**Crystals of four elements screened for a target band gap**

One candidate at a time, PBE0@PBE calculations in GPAW are used to find which of 13 crystals of four elements reaches a band gap of 2.29 eV, to within 0.20 eV. Relaxation of the structures had been done with r2SCAN in advance. Candidates and their mean atomic masses, known in advance:

```
candidate           mean atomic mass (u)
Ba3MgNb2O9 (P-3m1)                 51.07
Zn2GeSn2O8 (C2/m)                  43.75
ZnCd2HgSe4 (P3m1)                 100.83
Al2Ga3Sb4As (Imm2)                 82.51
AlGa2BN4 (Pm)                      29.16
AlIn2AsP2 (Cm)                     65.58
Ca6As3Br2Cl (P31m)                 55.04
BaCaW2O8 (I-4)                     56.09
Al2SiGeO7 (Cm)                     24.24
LaTaSn2O6 (R-3)                    65.33
Hf2Si2SO7 (Cm)                     46.43
Ba2ZrSnO6 (Fm-3m)                  58.06
AlGaIn2S6 (R3)                     51.87
```

Earlier results for crystals of four elements show that those with a higher mean atomic mass mostly have a smaller band gap. This trend, which holds for crystals of four elements, was used to guide the choice.

The search begins with Zn2GeSn2O8, which gives 3.71 eV.

Too high. Next is Ba2ZrSnO6, whose mean atomic mass is higher (58.06 u). Result: 6.68 eV.

Ba2ZrSnO6 does not follow the rule of thumb: its result moved away from the target. Factors besides the mean atomic mass matter. Search continued. Since the result is too high, ZnCd2HgSe4 follows, its mean atomic mass being higher at 100.83 u. It gives 1.63 eV.

Too low. Next is Al2Ga3Sb4As, whose mean atomic mass is lower (82.51 u). Result: 1.53 eV.

Contrary to expectation, Al2Ga3Sb4As lies further from the target. So the mean atomic mass alone does not decide the outcome, and the search goes on. Since the result is too low, AlIn2AsP2 follows, its mean atomic mass being lower at 65.58 u. It gives 2.31 eV.

This result meets the target of 2.29 eV, so the crystal sought has been found, after five runs.